Task: find which of 15 crystals of three elements has a minimum direct gap of 1.9 eV within 0.2 eV, calculating the minimum direct gap with PBEsol in GPAW for one candidate at a time. Before these calculations, the structures were relaxed using r2SCAN. Already available for all candidates is the mean atomic mass:

```
candidate  structure  mean atomic mass (u)
ZnCdTe2       Pmn2_1                 108.2
TiSiO4         I-4m2                  23.3
SnSiO4       P-42_1m                  35.1
Ge3Sn3N8          Pm                  49.0
LiScS2          P3m1                  29.0
InP3O9            Cc                  27.1
Si3GeO8           P3                  23.7
ZrTiO4          P2_1                  33.8
Ca3PbSe4        Pmmm                  80.4
Si3Ge3N8          Pm                  29.6
GePb2O6         C222                  64.8
B2SbP          P-4m2                  43.6
Ga3As2P           Cc                  65.0
NaBiTe2         R-3m                 121.8
LiBO2         P2_1/c                  12.4
```

For crystals of three elements, earlier results link a higher mean atomic mass mostly to a smaller minimum direct gap. The next candidate is picked accordingly. For Si3Ge3N8, tried first, the minimum direct gap comes out at 3.4 eV. Above the target, so a higher mean atomic mass is needed: GePb2O6, at 64.8 u, gives 0.8 eV. Linear estimate from the last two results: mean atomic mass about 49.9 u. Closest remaining: Ge3Sn3N8 at 49.0 u, result 0.7 eV. Ge3Sn3N8 moves away from the target, so mean atomic mass is not the only factor. Continuing. As the value falls short of the target, the next candidate should have a lower mean atomic mass. This is ZrTiO4, at 33.8 u, which gives 2.6 eV. A straight line through the last two results puts the target at a mean atomic mass of about 39.4 u. Nearest among those left is B2SbP (43.6 u), which gives 0.7 eV. The last two results, joined by a straight line, point to a mean atomic mass near 37.4 u. SnSiO4, at 35.1 u, comes nearest and gives 1.8 eV. SnSiO4 gives 1.8 eV and meets the target. Total: six runs.